The question addressed here is at which strain along [1-100] under uniaxial stress the density of Ga2SeS (P6_3mc) comes to 4.693 g/cm³ within 0.005 g/cm³. Calculations with PBEsol+D3 in GPAW provide the answer. Runs can be carried out at -2, -1, 0, +1 and +2 %, and at no other setting.

At -1 %, the initial run gives 4.670 g/cm³. Physical reasoning fixes the next step. The present value is too low, and stretching a crystal usually lowers its density, so the search continues with -2 %, giving 4.695 g/cm³. This value lies within the tolerance of the target, so the search stops here. The runs, interpolated, indicate that 4.693 g/cm³ is met exactly at about -1.92 %.